Using VASP 6.6.1 with PBEsol, we looked for the biaxial strain in the (0001) plane at which Si3GeC4 (P3m1) attains a density of 4.02 g/cm³, accepting results within 0.01 g/cm³. Runs are available at -0.75, 0, +0.75 and +1.5 % and at no other settings.

Beginning at 0 %, we find 3.97 g/cm³. The value so far is too low. Since stretching a crystal usually lowers its density, the next run moved to −0.75 %, which gave 4.02 g/cm³. This is close enough to 4.02 g/cm³ to satisfy the tolerance, and the search stops at this point.